At which biaxial strain in the (001) plane does the mean nearest-neighbour distance of GeSnPb6 (P-42m) reach 2.8731 Å, within 0.0009 Å? Calculations with r2SCAN in VASP are used to answer this. Calculations are available at -0.75, 0, +0.75 and +1.5 % and at no other settings.

The search opens with a run at 0 %, which gives 2.8615 Å. So far the result is too low. It is known that stretching a crystal usually moves its atoms apart, and this points the search toward +0.75 %. The value there is 2.8671 Å. A linear estimate from the last two results puts the target near +1.55 %. The closest setting that can be used is +1.5 %, where the result is 2.8726 Å. The target of 2.8731 Å is thereby met within the tolerance, after three runs in all.